For KLaTi2O6 (Amm2), the strain along [100] under uniaxial stress required for a uniaxial stress of 4.990 GPa within 0.500 GPa is located by successive PBEsol runs in VASP 6.6.1. Calculations are available only at the following settings: -2, -1, +1 and +2 %.

An initial run at -1 % gives -2.777 GPa. It is known that more stretching needs more tensile stress. As the value so far is too low, the search moves to +2 %, which gives 5.053 GPa. This agrees with the target within the tolerance. The search ends after two runs. By interpolation, the setting for a value of exactly 4.990 GPa is approximately +1.98 %.